This memo describes a search among 11 crystals that contain fluorine for a crystal whose band gap is 8.689 eV, within 0.200 eV. Each candidate is calculated in turn with G0W0@PBE in VASP. Before these calculations, the structures were relaxed with PBE. The table below lists the mean atomic mass of each candidate, which is already known.

```
candidate	structure	mean atomic mass (u)
NaAsF4	R-3m	29
KLi2AgF4	I-4	30
NaBiBr2F2	P4mm	72
BaZnNF	P4/nmm	59
Rb2SiF6	Fm-3m	35
CsAgF2	P4/mmm	70
KCdCO3F	P-6m2	33
SrClF	P4/nmm	47
MgZnF4	Cmmm	28
InF3	ReO3 type	43
Ba2Hf2N3F3	P-4m2	73
```

For crystals that contain fluorine, earlier results indicate that the band gap is mostly smaller where the mean atomic mass is higher. The choice of candidates follows this trend. The first candidate is NaAsF4, and its band gap comes out at 5.996 eV. That is too low. A candidate with a lower mean atomic mass is needed, so MgZnF4 (28 u) comes next and gives 8.799 eV. This crystal meets the requirement, and the search ends here.